Here we search among 11 films that contain gold for a crystal with a surface energy of 1.30 J/m², give or take 0.03 J/m². Each candidate is calculated separately with EAM in LAMMPS.

For each candidate we also know the mean nearest-neighbour distance from previous calculations. These values are collected in the following table.

| candidate | crystal structure | film | mean nearest-neighbour distance (Å) |
|---|---|---|---|
| CuAu(110) | P4/mmm | 6.2 Å | 2.6262 |
| AuPt(110) | P4/mmm | 7.9 Å | 2.7494 |
| CuAu2Pt3(100) | C2/m | 4.2 Å | 2.5886 |
| NiAu(110) | P4/mmm | 8.3 Å | 2.6071 |
| CoCuAuPt(110) | Pmm2 | 6.7 Å | 2.5739 |
| CoAu(110) | P4/mmm | 3.9 Å | 2.5696 |
| TiAg2Au(110) | P4/mmm | 4.8 Å | 2.7880 |
| Ag5Au4(110) | I4/mmm | 12.2 Å | 2.8006 |
| AlAu4(10-11) | R-3m | 10.3 Å | 2.7685 |
| TiAu4(101) | I4/m | 10.1 Å | 2.7658 |
| AgAu4(001) | C2/m | 18.4 Å | 2.8024 |

For films that contain gold, earlier results suggest that a larger mean nearest-neighbour distance usually goes together with a lower surface energy. This gives us a useful hint about which candidate to try next. To get started, we calculate AuPt(110) and obtain 0.84 J/m². Since the result is too low, the next candidate should have a smaller mean nearest-neighbour distance. NiAu(110), at 2.6071 Å, gives 1.31 J/m². So this is the crystal we were looking for, with a result close enough to 1.30 J/m². The search took two runs.